# NaMoSO (R3m): adjusting biaxial strain in the (0001) plane to reach a prescribed density

At what biaxial strain in the (0001) plane does NaMoSO (R3m) attain a density of 5.05 g/cm³, to within 0.01 g/cm³? Calculations with PBEsol in the unnamed code are used to answer this. Within this study, a crystal can be evaluated at -1, 0, +1 and +2 % only.

The initial setting is 0 %. This gives 5.18 g/cm³. So far the value is too high. It is known that stretching a crystal usually lowers its density. The search therefore moves to +1 %, and the result is 5.12 g/cm³. According to a linear estimate based on the last two runs, the target should be met at about +2.2 %. At +2 %, the nearest setting that can be used, the result is 5.05 g/cm³. The result lies within the tolerance, so the search is concluded.